The task is to find, among 14 crystals of three elements, one with a minimum direct gap of 2.1 eV, within 0.2 eV. Candidates are calculated one by one with PW91 in GPAW 26.7.0. The crystal structures were relaxed beforehand with PBEsol.

The table lists the mean atomic mass of each candidate, which is already known:

```
candidate,mean atomic mass (u)
TiSi3O8 (C222),21.68
NaNbO3 (R3c),32.78
Hf3GeO8 (C2),61.34
AlGa2N3 (P6_3mc),34.74
HfSiO4 (C2/m),45.10
AlGa4As5 (I-4),68.05
YAlSe3 (P6_3/mmc),70.56
TlPF6 (R-3m),43.67
RbMgF3 (cubic perovskite),33.35
Al3InO6 (Cm),29.18
SrSnO3 (Imma),50.87
LaY3N4 (Cmmm),57.71
Lu2MgS4 (I-42d),71.78
ScNbO4 (P-4m2),33.64
```

Among crystals of three elements, those with a higher mean atomic mass mostly have a smaller minimum direct gap. We use this trend to choose the next candidate. The first candidate is AlGa4As5. Its minimum direct gap comes out at 0.8 eV. Too low. Next comes LaY3N4, whose mean atomic mass is lower at 57.71 u. Its result is 0.2 eV. The result for LaY3N4 moved away from the target, against the rule of thumb. So the mean atomic mass is not all that counts. The search continues. Since the result is too low, the next choice is HfSiO4, with a lower mean atomic mass of 45.10 u. The calculation gives 4.9 eV. A straight line through the last two results puts the target at a mean atomic mass of about 52.61 u. Of the remaining candidates, SrSnO3 comes nearest, at 50.87 u. It gives 2.0 eV. Its result lies within the tolerance of the target value, 2.1 eV. This crystal is the one sought.